The question here is which of 9 selenium-doped crystals that contain tellurium reaches a substitution energy of -0.39 eV, give or take 0.02 eV. We calculated the substitution energy one candidate at a time, using PBEsol in the unnamed plane-wave code. The table below lists the change in volume per atom of each candidate, taken from earlier calculations.

```json
[
  {"candidate": "Ag2HgGeTe3S", "crystal structure": "Cm", "defect": "Se-doped, cell of 32 atoms", "change in volume (%)": 0.940},
  {"candidate": "CdHgTeS", "crystal structure": "R3m", "defect": "Se-doped, cell of 28 atoms", "change in volume (%)": -1.410},
  {"candidate": "NbAu3Te4", "crystal structure": "P-43m", "defect": "Se-doped, cell of 32 atoms", "change in volume (%)": -0.575},
  {"candidate": "MgTe", "crystal structure": "R3m", "defect": "Se-doped, cell of 42 atoms", "change in volume (%)": -1.169},
  {"candidate": "Ga2TeS2", "crystal structure": "I4_1md", "defect": "Se-doped, cell of 30 atoms", "change in volume (%)": -0.551},
  {"candidate": "Hf5Te4", "crystal structure": "I4/m", "defect": "Se-doped, cell of 27 atoms", "change in volume (%)": -1.031},
  {"candidate": "CdCu2SiTe4", "crystal structure": "I-42m", "defect": "Se-doped, cell of 32 atoms", "change in volume (%)": -1.314},
  {"candidate": "TaCu3Te4", "crystal structure": "P-43m", "defect": "Se-doped, cell of 32 atoms", "change in volume (%)": -0.780},
  {"candidate": "CsRbIn2Te4", "crystal structure": "C2", "defect": "Se-doped, cell of 32 atoms", "change in volume (%)": -0.759}
]
```

Earlier results for selenium-doped crystals that contain tellurium show that those with a larger change in volume per atom mostly have a higher substitution energy. We used this to guide which candidate to try. First we calculated Se-doped TaCu3Te4: -0.50 eV. The result is too low. Se-doped Ga2TeS2, with a change in volume per atom of -0.551 %, is a candidate with a larger change in volume per atom, and it gives -0.34 eV. Following a straight line through the last two points, the target should be at a change in volume per atom of roughly -0.623 %. Se-doped NbAu3Te4 (-0.575 %) is the closest remaining candidate, and it gives -0.21 eV. With Se-doped NbAu3Te4 the value moved the wrong way, even though the rule of thumb said otherwise. The change in volume per atom alone does not settle it, so we went on. With the result above the target, the search moved to Se-doped CsRbIn2Te4, whose change in volume per atom is smaller at -0.759 %, and obtained -0.38 eV. This crystal fits the target of -0.39 eV, and the search ends after four runs.